## Search of crystals that contain scandium for a given minimum direct gap

Which of 10 crystals that contain scandium has a minimum direct gap of 2.2 eV, within 0.1 eV? Candidates are calculated one by one with PBE in VASP. Earlier calculations supply mean nearest-neighbour distance for all candidates, listed below.

| candidate | structure | mean nearest-neighbour distance (Å) |
|---|---|---|
| LaScAl2O6 | P3m1 | 2.1035 |
| Sc3AlInN5 | Cm | 2.1813 |
| Sc3InN4 | P-43m | 2.1248 |
| Sc5Al3N8 | Pm | 2.1381 |
| NaScHf2O6 | Amm2 | 2.0449 |
| NaScO2 | I4_1/amd | 2.1355 |
| ScH2F | P4/mmm | 1.9691 |
| NaSc2CuO4 | C2/m | 1.9924 |
| ScBO3 | R-3c | 1.5399 |
| ScGaN2 | P-4m2 | 2.0290 |

Among crystals that contain scandium, earlier results link a larger mean nearest-neighbour distance to a smaller minimum direct gap in most cases. The search uses this to pick the next candidate.

1. Starting with ScGaN2, the minimum direct gap comes out as 2.6 eV.
2. The result is above target, so Sc3InN4, with a larger mean nearest-neighbour distance of 2.1248 Å, is next. It gives 2.2 eV.

Match found after two runs: this is the crystal that was sought.